## Search among crystals that contain strontium for a target bulk modulus

The question was which of 9 crystals that contain strontium has a bulk modulus of 131.2 GPa, within 4.0 GPa. We calculated the bulk modulus for one candidate at a time with PBEsol in GPAW 26.7.0.

The mean nearest-neighbour distance of each candidate was already known from earlier calculations and is listed below.

<table>
<tr><th>candidate</th><th>structure</th><th>mean nearest-neighbour distance (Å)</th></tr>
<tr><td>Sr2InPO6</td><td>Fm-3m</td><td>1.971</td></tr>
<tr><td>SrMg</td><td>CsCl type</td><td>3.580</td></tr>
<tr><td>SrAlSnH</td><td>P3m1</td><td>2.190</td></tr>
<tr><td>Sr4SeS3</td><td>Pm-3m</td><td>3.019</td></tr>
<tr><td>SrAuGe3</td><td>I4mm</td><td>2.728</td></tr>
<tr><td>SrCrO2</td><td>P4/mmm</td><td>2.108</td></tr>
<tr><td>SrCaO2</td><td>P-6m2</td><td>2.455</td></tr>
<tr><td>SrAlGaSe4</td><td>P4/nbm</td><td>2.528</td></tr>
<tr><td>SrNiO2</td><td>P4/mmm</td><td>2.069</td></tr>
</table>

The choice followed earlier results for crystals that contain strontium, in which a larger mean nearest-neighbour distance was mostly accompanied by a lower bulk modulus.

First calculated was SrAuGe3, with a bulk modulus of 75.7 GPa.

Too low. The next candidate, SrAlSnH, had a smaller mean nearest-neighbour distance of 2.190 Å and came out at 44.4 GPa.

The result of SrAlSnH moved away from the target despite its mean nearest-neighbour distance, so the rule of thumb did not hold here. We continued. Since the result was too low, we chose Sr2InPO6, with a smaller mean nearest-neighbour distance (1.971 Å). Its result was 176.2 GPa.

Joining the last two results by a straight line gave a mean nearest-neighbour distance of about 2.046 Å. We took SrNiO2, the nearest remaining candidate at 2.069 Å, and got 129.8 GPa.

This crystal met 131.2 GPa, which ended the search after four runs.